**Tuning the volume per atom of Mo (bcc) by biaxial strain in the (001) plane**

For Mo (bcc) I looked for the biaxial strain in the (001) plane that gives a volume per atom of 15.92 Å³, accepting a deviation of up to 0.03 Å³. The calculations were done with PBE in Quantum ESPRESSO. The settings open to me are 0, +0.8, +1.6 and +2.4 %. Nothing in between can be run.

A first calculation at 0 % yields 15.75 Å³. Status: the value is too low. From physics, stretching a crystal usually gives it more volume. I therefore ran +0.8 % next, which returned 15.92 Å³. This is close enough to the target of 15.92 Å³, and the search ends after two runs.